For InGe2SbTe5 (P3m1), the strain along [1-100] under uniaxial stress is varied until the transverse strain comes within 0.1 % of 1.2 %. All runs use rev-vdW-DF2 in CP2K. No setting other than -3, -1.5, +1.5 and +3 % is open for a run.

The first run, at +3 %, gives -1.0 %.

So far the result is too low. Since a crystal that is stretched in one direction usually shrinks across it, the search moves to +1.5 %. The value there is -0.5 %.

The last two points, joined by a straight line, meet the target at about -3.6 %. The closest setting on offer is -3 %. There the value is 1.1 %.

This is within the tolerance of the target. The search ends.